Using PBE in VASP, we look for the strain along [100] under uniaxial stress that gives Mg2As2O7 (C2/m) a uniaxial stress of -1.8 GPa, within 0.2 GPa. We are restricted to the settings -2, -1, +1 and +2 %, since these are the only ones for which calculations can be run.

A first calculation at +1 % yields 0.9 GPa. It helps here to recall that more stretching needs more tensile stress. The value obtained so far is too high, so the next run uses -2 %, on the side this indicates, and yields -1.8 GPa. The result meets the target of -1.8 GPa within the tolerance, which ends the search after two runs.